The aim is to find the biaxial strain in the (0001) plane at which Li2HCl (R-3m) has a mean nearest-neighbour distance of 2.3182 Å, to within 0.0020 Å. Calculations use PBEsol in VASP. Only the settings 0, +1, +2 and +3 % can be used.

A first calculation at +1 % yields 2.3035 Å. So far the value is too low. We know that stretching a crystal usually moves its atoms apart. The search therefore moves to +3 % and obtains 2.3326 Å. From a straight line through the last two points, the target lies at about +2.0 %. The run at +2 % gives 2.3181 Å. This is within the tolerance, so the search ends.